Search among magnesium vacancies for a specified defect formation energy

A crystal with a defect formation energy of 7.64 eV, within 0.30 eV, was searched for among 14 magnesium vacancies. To this end, the defect formation energy was computed with SevenNet, using SevenNet-l3i5, for one candidate at a time.

Values of the outward shift of the neighbours are available from earlier calculations for all candidates and are collected in the following table.

| candidate | crystal structure | defect | mean outward shift of neighbours (Å) |
|---|---|---|---|
| Mg2Mn2N | P4/mmm | Mg vacancy, cell of 29 atoms | -0.793 |
| MgScGaO4 | Imma | Mg vacancy, cell of 27 atoms | 0.157 |
| Mg2Zn3SeS4 | R3m | Mg vacancy (next to 4 S), cell of 29 atoms | -0.107 |
| Mg3Zn2CdO6 | P3m1 | Mg vacancy (site 2 of 3), cell of 35 atoms | 0.295 |
| MgTe | P6_422 | Mg vacancy, cell of 23 atoms | -0.067 |
| Mg3Cd3Te2S4 | Pm | Mg vacancy (site 1 of 3), cell of 23 atoms | -0.071 |
| Mg7Zn | P-6m2 | Mg vacancy (site 3 of 3), cell of 71 atoms | -0.035 |
| MgSnSb2 | R3m | Mg vacancy, cell of 27 atoms | -0.420 |
| LuMg6Sc | P-6m2 | Mg vacancy (site 2 of 2), cell of 23 atoms | -0.011 |
| Mg4ZnO5 | I4/m | Mg vacancy, cell of 39 atoms | 0.144 |
| Mg5ZnO6 | Amm2 | Mg vacancy (site 2 of 5), cell of 47 atoms | 0.192 |
| MgAlInO4 | Imma | Mg vacancy, cell of 27 atoms | 0.145 |
| Mg2Zn3CdSe6 | P3m1 | Mg vacancy (site 1 of 2), cell of 35 atoms | -0.096 |
| Mg2Zn3O5 | R3m | Mg vacancy (site 1 of 2), cell of 29 atoms | 0.309 |

The choice of the next candidate was based on earlier results for magnesium vacancies, according to which a larger outward shift of the neighbours is mostly accompanied by a higher defect formation energy.

Initially, the Mg vacancy in LuMg6Sc was calculated, and its defect formation energy was found to be 1.11 eV. A crystal with a larger outward shift of the neighbours was required, since the result was too low. For the Mg vacancy in Mg2Zn3O5, with 0.309 Å, the calculation yielded 7.80 eV. After two runs, the Mg vacancy in Mg2Zn3O5 was identified as meeting the target of 7.64 eV, with 7.80 eV.